## Finding a target band gap within crystals that contain gallium

Here I try to find, out of 9 crystals that contain gallium, one whose band gap is 1.430 eV within 0.090 eV. Each candidate is calculated separately with PBE in VASP 6.6.1. The geometries used here had been relaxed with LDA in advance.

The table gives the known mean atomic mass of each candidate.

```
candidate,structure,mean atomic mass (u)
Sc2AlGaIn2N6,C2,41.69
GaAlSb2,R3m,85.06
GaInSb2,Pmn2_1,107.02
Y2GaP3,P-6m2,56.74
Ga2AsP,P3m1,61.34
Ga3AsP2,I-4m2,57.67
GaInNi4,P-6m2,69.89
AlGaO3,R3c,28.94
ScGaInN3,C2/m,45.25
```

I chose candidates with this in mind: among crystals that contain gallium, earlier results show that the band gap is mostly smaller where the mean atomic mass is higher.

GaInNi4 comes first, and its band gap is 0.000 eV.

That is too low, so I take a crystal with a lower mean atomic mass next: ScGaInN3, with 45.25 u. It gives 1.491 eV.

It matches the target of 1.430 eV, so the search ends with this crystal.